The task is to find, among 9 crystals that contain copper, one whose formation energy equals -2.27 eV/atom within 0.08 eV/atom. Each candidate is calculated in turn with VASP at the RPA@r2SCAN level. All crystal structures had first been relaxed with r2SCAN before the values were calculated.

The candidates are listed below together with their known mean atomic mass.

| candidate | mean atomic mass (u) |
|---|---|
| HfCuN2 (P3m1) | 68 |
| TaCo2Cu (P4/mmm) | 91 |
| Ta2Cu3 (I4/mmm) | 111 |
| Al2CuAgO4 (P-6m2) | 36 |
| CuSiSbS (R3m) | 61 |
| YCuO3 (cubic perovskite) | 40 |
| Nb3Co2Cu (P4/mmm) | 77 |
| InCu2N (R-3m) | 64 |
| CuAg2PS4 (I-4) | 55 |

Among crystals that contain copper, those with a higher mean atomic mass have mostly been found to have a higher formation energy as well. The choice is guided accordingly.

For CuAg2PS4, the first candidate, a formation energy of -0.35 eV/atom is calculated. Since the result is too high, a lower mean atomic mass is required. The candidate Al2CuAgO4 (36 u) gives -2.29 eV/atom. The crystal looked for is thus identified, its result matching the target of -2.27 eV/atom.